The target is a maximum zone-centre phonon frequency without LO shift of 609 cm⁻¹, with a tolerance of 20 cm⁻¹. The candidates are 12 crystals of four elements. The maximum zone-centre phonon frequency without LO shift comes from PET-MAD-S 1.6 calculations in UPET 0.3.1, one crystal at a time.

The table lists the bulk modulus of each candidate, taken from earlier calculations.

```
candidate          bulk modulus (GPa)
SrZrPt2Bi2 (R3m)                64.57
CdPbTeSe (R3m)                  47.70
Mg6TeSe3S2 (Pm)                 48.16
YSc2InN4 (R3m)                 176.15
NaBiTeSe (R3m)                  32.27
NaSbTeSe (R3m)                  31.53
CoPtSeO (R3m)                  173.10
CdSnTeSe (P3m1)                 32.34
Cs2CdAu4S4 (Ibam)               29.14
AlGa2In2As5 (R3m)               60.72
VWCN (P3m1)                    291.26
BeCdSeS (Pmm2)                  67.99
```

Among crystals of four elements, those with a higher bulk modulus mostly have a higher maximum zone-centre phonon frequency without LO shift. The search uses this as a guide. Starting with BeCdSeS gives 525 cm⁻¹. This is too low. A crystal with a higher bulk modulus is next: CoPtSeO, with 173.10 GPa. It gives 623 cm⁻¹. This is within tolerance. The search ends with CoPtSeO, at 623 cm⁻¹, after two runs.